The question is at which strain along [11-20] under uniaxial stress the transverse strain of SiC (R3m) comes to −0.123 %, within 0.020 %. It is settled by PET-MAD-S 1.6 calculations run in UPET. Calculations are available at -1.6, -0.8, +0.8 and +1.6 % and at no other settings.

A first calculation at −0.8 % yields 0.123 %.

Next run: +0.8 %, chosen because the value is too high and a crystal that is stretched in one direction usually shrinks across it. It gives −0.124 %.

This is within the tolerance, so the search ends.

An interpolation between runs puts exactly −0.123 % at about +0.794 %.